**Finding the strain along [100] under uniaxial stress that gives Al2SbAs (C222) a target band gap**

Which strain along [100] under uniaxial stress gives Al2SbAs (C222) a band gap of 1.02 eV, within 0.01 eV? We address this with PBEsol calculations in VASP 6.6.1. Calculations are available only at -4.5, -3, -1.5 and 0 %.

Our first run uses 0 % and returns 1.05 eV. The first run used a setting at one end of the range and gave a value that is too high. Only settings on one side remain. The next run therefore uses -3 %, which gives 0.90 eV. The results at -3 % and 0 % bracket the target. The next run uses -1.5 %, between the two. This yields 1.02 eV. It matches 1.02 eV within the tolerance. The search ends after three runs.